Among 9 crystals of space group Cmcm, one with a maximum zone-centre phonon frequency without LO shift of 139.7 cm⁻¹, within 20.0 cm⁻¹, is sought. Each candidate gets a separate LDA calculation in CP2K 2026.2.

The table lists the known mean atomic mass of each candidate.

| candidate | mean atomic mass (u) |
|---|---|
| InBr | 97 |
| AlSb | 74 |
| InCl | 75 |
| CaSn | 79 |
| AlGa | 48 |
| InI | 121 |
| C | 12 |
| CaGe | 56 |
| Si | 28 |

In earlier results for crystals of space group Cmcm, those with a higher mean atomic mass mostly have a lower maximum zone-centre phonon frequency without LO shift. The choice of candidate follows this trend.

First calculated is InBr: 107.9 cm⁻¹. Since the result lies below the target, InCl comes next, with a lower mean atomic mass of 75 u. Its value is 142.3 cm⁻¹. With this result, the crystal sought is found after two runs.